Which biaxial strain in the (11-20) plane gives InAg (WC type) the wanted Fermi velocity

The aim was to find the biaxial strain in the (11-20) plane at which the Fermi velocity of InAg (WC type) reached 11.80 ×10⁵ m/s, within 0.04 ×10⁵ m/s. Calculations with LDA (VWN) in FLEUR were used. The geometries came from an earlier relaxation with PBEsol. Runs were possible only at -2, -1, 0, +1 and +2 %.

The first run, at 0 %, gave 11.17 ×10⁵ m/s. The value was below the target. With a single run the direction was unknown, so a second run followed at -1 %, giving 11.06 ×10⁵ m/s.

The result moved away from the target. A run on the other side, at +1 %, gave 11.46 ×10⁵ m/s. A straight line through the two latest runs gave about +2.7 % for the target, so the next run was at +2 %, the closest available. It gave 11.79 ×10⁵ m/s. This was within the tolerance, and the search for 11.80 ×10⁵ m/s ended after four runs.